Which of 13 crystals that contain lithium has a minimum direct gap of 2.5 eV, within 0.2 eV? We answer this by calculating one candidate at a time with PBE0@PBE in GPAW. The calculations used structures that had first been relaxed with r2SCAN.

The following table gives the known mean atomic mass of the candidates.

| candidate | mean atomic mass (u) |
|---|---|
| Li3ICl2 (I4/mmm) | 36.4 |
| Ba2Li2CS (P-6m2) | 55.4 |
| CaLi2SiO4 (I-42m) | 18.3 |
| Li5AlO4 (Pmmn) | 12.6 |
| Li2GeS3 (Cmc2_1) | 30.4 |
| LiZnF3 (Pnma) | 25.9 |
| Li3Sb (Fm-3m) | 35.6 |
| LiAsF6 (R-3) | 24.5 |
| LiSi2N3 (Cmc2_1) | 17.5 |
| LiNbN2 (R-3m) | 32.0 |
| Li2SiO3 (Cmc2_1) | 15.0 |
| LiNbS3 (R3c) | 39.2 |
| Li4HN (I4_1/a) | 7.1 |

For crystals that contain lithium, earlier results indicate that the minimum direct gap is mostly smaller when the mean atomic mass is higher. The next candidate is chosen with this in mind.

We begin with Li3ICl2. Result: 6.7 eV.

That is too high, so a crystal with a higher mean atomic mass is next: Ba2Li2CS, with a mean atomic mass of 55.4 u. It gives 1.9 eV.

Too low. The next candidate should have a lower mean atomic mass, so we take LiNbS3, whose mean atomic mass is 39.2 u. Result: 2.6 eV.

The search is complete: this is the crystal we were after, found after three runs.